Our aim is to find the biaxial strain in the (0001) plane at which Si3N4 (P6_3/m) has an in-plane stress of 3.82 GPa, within 0.80 GPa. To this end we carry out a series of PBE calculations in VASP 6.6.1. The only settings at which we can run the calculation are -1.5, -0.75, +0.75 and +1.5 %.

Our first run is made at -0.75 % and returns -4.14 GPa. So far the result is too low. Physics tells us that more stretching needs more tensile stress, and following that hint we move to +1.5 %, where the value comes out at 7.86 GPa.

A linear estimate from the last two runs places the target near +0.74 %. The nearest setting we can use is +0.75 %, and there the calculation gives 4.00 GPa. This meets the target of 3.82 GPa within the tolerance, which brings the search to an end.